### Matching a wanted maximum zone-centre phonon frequency without LO shift within crystals of three elements

This section describes a search over 16 crystals of three elements. The target is a maximum zone-centre phonon frequency without LO shift of 649.74 cm⁻¹, with a tolerance of 20.00 cm⁻¹, and each maximum zone-centre phonon frequency without LO shift is computed with PET-MAD-S 1.6 in UPET, one candidate at a time.

We start from results that are already available. Earlier calculations give the following values of mean nearest-neighbour distance for the candidates.

| candidate | mean nearest-neighbour distance (Å) |
|---|---|
| NbVSi2 (Pmmm) | 2.5379 |
| Li3Mg2Bi2 (C2/m) | 2.8093 |
| CdSiN2 (R3m) | 1.8311 |
| BaSnN3 (cubic perovskite) | 2.2958 |
| Hg2AsCl (R3m) | 2.6283 |
| Mg5Cd3Se8 (P222) | 2.5895 |
| YSc5N6 (C2/m) | 2.2143 |
| KZn2Ga (F-43m) | 3.0356 |
| Pt6Te5S (Cm) | 2.5275 |
| ZrTiC2 (I4_1/amd) | 2.2126 |
| VMo2N3 (R32) | 2.1322 |
| InAlN2 (R-3m) | 2.1369 |
| InIrBi (half-Heusler) | 2.8243 |
| Nb4P3C (P3m1) | 2.4373 |
| Na6PN (P-6m2) | 2.6263 |
| Ta2Nb3N5 (Amm2) | 2.2176 |

In crystals of three elements, as earlier results show, the maximum zone-centre phonon frequency without LO shift mostly decreases as the mean nearest-neighbour distance becomes larger. This served as our guide in the search.

The search begins with KZn2Ga. Its maximum zone-centre phonon frequency without LO shift is 206.25 cm⁻¹.

Too low, so we move to a smaller mean nearest-neighbour distance. The candidate Nb4P3C has 2.4373 Å and gives 582.09 cm⁻¹.

A linear estimate from the last two results gives a mean nearest-neighbour distance of about 2.3296 Å. The closest remaining candidate is BaSnN3, at 2.2958 Å. It gives 653.57 cm⁻¹.

This is the crystal we were looking for, so the search ends here.